A screen of crystals that contain bromine by minimum direct gap

Which of 10 crystals that contain bromine has a minimum direct gap of 1.98 eV, within 0.20 eV? The minimum direct gap is calculated for one candidate at a time. The calculations use PBE in GPAW. Earlier calculations give the mean nearest-neighbour distance of each candidate. The table lists them.

```
candidate,structure,mean nearest-neighbour distance (Å)
CsBr,CsCl type,3.80
Cu2BrCl,P3m1,2.39
Cs4TaBiBr12,P-3m1,2.92
NaAgIBr,R3m,2.97
KHgBr3,R3c,2.89
CsSnPbBr5,Fmmm,3.00
Ca3Br4F2,I4/mmm,2.52
CsRb3I2Br2,I4/mmm,3.63
Cs2SnPbBr6,P4/mmm,3.21
K3BrCl2,P-3m1,3.32
```

Among crystals that contain bromine, a larger mean nearest-neighbour distance mostly goes with a larger minimum direct gap. Earlier results show this. We use it to pick the next candidate. First comes CsSnPbBr5. Its result is 2.70 eV. This lies above the target. A smaller mean nearest-neighbour distance should help. KHgBr3 is taken next, with a mean nearest-neighbour distance of 2.89 Å. The result is 0.48 eV. Use a straight line through the two latest results. It suggests a mean nearest-neighbour distance of about 2.96 Å. The nearest candidate left is NaAgIBr, at 2.97 Å. It gives 1.99 eV. That is close enough to 1.98 eV. So this crystal is the answer. It took three runs.